Among 14 crystals of four elements, the one with a formation energy of -1.865 eV/atom, within 0.090 eV/atom, is sought. The formation energy is calculated with PBE in VASP for one candidate at a time. The following table lists the mean nearest-neighbour distance of every candidate, as known from earlier calculations.

```
candidate     structure  mean nearest-neighbour distance (Å)
Zr2HfNi3Sn3        Imm2                               2.6496
TaNbV2C4         P4/mmm                               2.1599
ScTaN2O            Cmmm                               1.9595
Nb3Co2NiSi3        P3m1                               2.3916
HfSiN2O              Cc                               1.7340
Zn2CdAsP           P4mm                               2.5406
MgHfZn3O6           R3m                               2.0229
ScGa2BAs4            Pm                               2.3169
MnFe2CoPt8         Pmm2                               2.7007
Li2ScAlO4         P-3m1                               1.8388
CsLiCrO4          F-43m                               1.9459
Cs2Sn2Br3Cl3      P-4m2                               3.0945
TiAlCoMo          F-43m                               2.6607
CoPd3Si2Ge2          Pm                               2.4026
```

The choice of candidates is guided by earlier results for crystals of four elements, in which a larger mean nearest-neighbour distance mostly goes with a higher formation energy. The calculation of Zr2HfNi3Sn3 is carried out first and gives -0.673 eV/atom. A smaller mean nearest-neighbour distance is sought in the next candidate because the last result lies above the target. This leads to TaNbV2C4, with 2.1599 Å, which gives -0.506 eV/atom. The result for TaNbV2C4 moved away from the target, contrary to the rule of thumb, which shows that the mean nearest-neighbour distance is not the only factor. The search is continued. A smaller mean nearest-neighbour distance is sought in the next candidate because the last result lies above the target. This leads to HfSiN2O, with 1.7340 Å, which gives -1.858 eV/atom. The target is thereby met within the tolerance, and this crystal is taken as the one looked for.